### Setting pressure so that BaCaW2O8 (I-4) has the wanted band gap

We look for the pressure that brings the band gap of BaCaW2O8 (I-4) to 4.617 eV, within 0.020 eV, calculating each setting with SCAN in VASP 6.6.1. The geometries were taken from an earlier relaxation with r2SCAN. We can only run the calculations at 0, 5, 10 and 15 GPa.

At 5 GPa, the first result is 4.671 eV. Too high so far. To learn which way to move, we add a run at 0 GPa, which gives 4.723 eV. A linear estimate based on the last two runs gives 10.2 GPa. Next is 10 GPa, the closest available setting, with a result of 4.575 eV. The search stops here. The results for 5 GPa and 10 GPa, adjacent settings, enclose the target of 4.617 eV, but neither is close enough. We record 10 GPa, with 4.575 eV, as the closest, and estimate by linear interpolation that the target would be reached at about 7.8 GPa.